### Worked example: searching crystals of space group P3m1 for a target maximum zone-centre phonon frequency without LO shift

Let us find, among 12 crystals of space group P3m1, one whose maximum zone-centre phonon frequency without LO shift is 537.68 cm⁻¹ within 20.00 cm⁻¹. We calculate the candidates one by one with PET-OMat-S in UPET. We start from the bulk modulus of the candidates, which earlier calculations provide:

\begin{tabular}{lr}
\hline
candidate & bulk modulus (GPa) \\
\hline
Zn5CuTe6 & 43 \\
AgPd2Sn2 & 96 \\
Si3PbC4 & 164 \\
Cd4Hg2SeS5 & 50 \\
HfVWC3 & 286 \\
MgCdHgS3 & 53 \\
TiTa3N2 & 238 \\
AlIn2AsP2 & 60 \\
CuPtIr & 233 \\
Ta3MoN2 & 251 \\
In3As2P & 51 \\
Al4Ni2Ru2Mo & 134 \\
\hline
\end{tabular}

For crystals of space group P3m1, earlier results show the bulk modulus and the maximum zone-centre phonon frequency without LO shift mostly rising together, so a higher bulk modulus suggests a higher maximum zone-centre phonon frequency without LO shift. That guides our choice. We start with Cd4Hg2SeS5, which gives 277.58 cm⁻¹. Since the result is too low, Al4Ni2Ru2Mo comes next. Its bulk modulus of 134 GPa is higher. The calculation gives 357.73 cm⁻¹. Being below the target, the result points to a higher bulk modulus. For CuPtIr (bulk modulus 233 GPa), the calculation gave 234.06 cm⁻¹. Contrary to what we expected, CuPtIr is further from the target. Clearly, more than the bulk modulus matters. Being below the target, the result points to a higher bulk modulus. For HfVWC3 (bulk modulus 286 GPa), the calculation gave 660.21 cm⁻¹. A linear estimate from the last two results suggests a bulk modulus of roughly 271 GPa. We take Ta3MoN2, whose bulk modulus of 251 GPa is nearest, and get 548.96 cm⁻¹. That matches the target of 537.68 cm⁻¹, so the search ends with this crystal.